### On the choice of biaxial strain in the (0001) plane for a specified band gap in CaMgTe2 (P3m1)

For CaMgTe2 (P3m1), the biaxial strain in the (0001) plane is sought at which the band gap equals 1.91 eV within a tolerance of 0.02 eV. The calculations use PBEsol in GPAW. At settings other than 0, +1.2, +2.4 and +3.6 %, no runs could be done.

The calculation at 0 % serves as a starting point and gives 2.18 eV. The value from the first run is too high, and that run used the extreme setting. Accordingly, the search continues on the one remaining side with +2.4 %, which gives 1.91 eV. With this value the tolerance is met, and the search is complete.